The question here is the biaxial strain in the (001) plane at which the minimum direct gap of CdCuAgSiTe4 (I-4) comes to 0.646 eV, within 0.006 eV. It is answered by calculations with r2SCAN in VASP. Calculations can be done at -0.8, 0, +0.8 and +1.6 % and at no other setting.

The first value, obtained at 0 %, is 0.617 eV. The result falls short of the target, and a single run gives no direction. A second run at −0.8 % yields 0.646 eV. This is within the tolerance, and the search ends.